**Finding the share of P replaced by As that gives ZnGeP2 (I-42d) the wanted band gap**

We looked for the share of P replaced by As at which the band gap of ZnGeP2 (I-42d) comes to 0.9 eV, give or take 0.1 eV. All runs were done with PBE in the unnamed code. The available runs cover 0, 25, 50, 75 and 100 %, and nothing in between or beyond.

A first calculation at 75 % comes out at 0.2 eV. This is too low. A single run can't tell us which way to move, so the next run is at 50 %, giving 0.6 eV.

Drawing a straight line through the last two results puts the target near 31 %. The nearest setting we can use is 25 %, with a result of 0.9 eV. This lands within the tolerance around the target of 0.9 eV, so no further runs are needed.